We ask at which strain along [001] under uniaxial stress the density of Ta3Nb3C4N2 (Pm) reaches 10.146 g/cm³, within 0.009 g/cm³. We answer this with PBE calculations in VASP 6.6.1. Calculations are available only at 0, +1.5, +3 and +4.5 %.

At 0 %, the first calculation yields 10.330 g/cm³. The result to date is too high. The next step follows from the fact that stretching a crystal usually lowers its density. Setting +3 % gives 10.205 g/cm³.

A linear estimate places the target near +4.4 %. The closest available setting is +4.5 %. The run gives 10.143 g/cm³. This agrees with the target within the tolerance, and the search ends.

The following table records each run in the sequence in which it was carried out.

```
strain (%)  density (g/cm³)
0                    10.330
3                    10.205
4.5                  10.143
```